We searched among 11 crystals of space group I-4 for one with a volume per atom of 25.1 Å³, within 0.7 Å³, calculating the volume per atom with SevenNet-0+D3(BJ) in SevenNet for one candidate at a time. The known values of the mean atomic mass for the candidates are collected in the following table.

| candidate | mean atomic mass (u) |
|---|---|
| ZrHfSiGeO8 | 41.54 |
| CsLiTeO4 | 47.35 |
| Li2GePbS4 | 52.74 |
| BPO4 | 17.63 |
| ZnIn2Se4 | 87.27 |
| Li2GePbSe4 | 76.20 |
| BaSrZrTiO6 | 46.00 |
| GaPO4 | 27.45 |
| ZrTiGe2O8 | 34.36 |
| YNbSi2O8 | 30.50 |
| BaSrNbBiO6 | 62.28 |

Among crystals of space group I-4, earlier results indicate that a higher mean atomic mass is mostly accompanied by a larger volume per atom. This relation was used to select the next candidate. The search started with YNbSi2O8, whose volume per atom comes out as 10.1 Å³. The value falls short of the target, and we therefore selected Li2GePbSe4, whose mean atomic mass of 76.20 u is higher. Its calculation gives 26.6 Å³. The value exceeds the target, and we therefore selected BaSrNbBiO6, whose mean atomic mass of 62.28 u is lower. Its calculation gives 15.4 Å³. Taken together with the rule that guided the search, the results so far place the desired crystal at a mean atomic mass between 62.28 u and 76.20 u. None of the candidates that remain untried falls within this interval, so the search ends here without a match. The closest value obtained was that of Li2GePbSe4, at 26.6 Å³.